**Looking through crystals that contain selenium for a given effective hole mass**

This section describes a search among 12 crystals that contain selenium for an effective hole mass of 0.27 mₑ, allowing 0.03 mₑ. Candidates are calculated one at a time with rVV10 in the unnamed plane-wave code.

The table below lists the minimum direct gap of each candidate, as known from earlier calculations.

| candidate | minimum direct gap (eV) |
|---|---|
| Ge4Sn4TeSe7 (Pm) | 0.707 |
| AsSe2 (C2) | 0.802 |
| W3MoSe8 (Imm2) | 1.176 |
| Mo2SeS3 (P3m1) | 1.136 |
| W3MoTeSe7 (Cm) | 1.152 |
| W3MoSe8 (P-6m2) | 1.142 |
| InBiSe3 (R3m) | 0.744 |
| GaAsP2Se6 (R3) | 0.826 |
| Sc2TeSe2 (R3m) | 1.067 |
| ZrHf2Se4S2 (Cm) | 1.242 |
| AlGa2In3Se3S3 (Cm) | 0.389 |
| GeSnTeSe (Pm) | 0.432 |

Among crystals that contain selenium, a larger minimum direct gap mostly goes with a larger effective hole mass, as earlier results show. This tells us which candidates to try first.

1. For Ge4Sn4TeSe7, the first candidate, the calculation yields 0.47 mₑ.
2. Too high. Following the rule of thumb, we move to a smaller minimum direct gap and calculate GeSnTeSe (0.432 eV), which gives 0.29 mₑ.

The result agrees with the target within the tolerance, so the search ends with this crystal.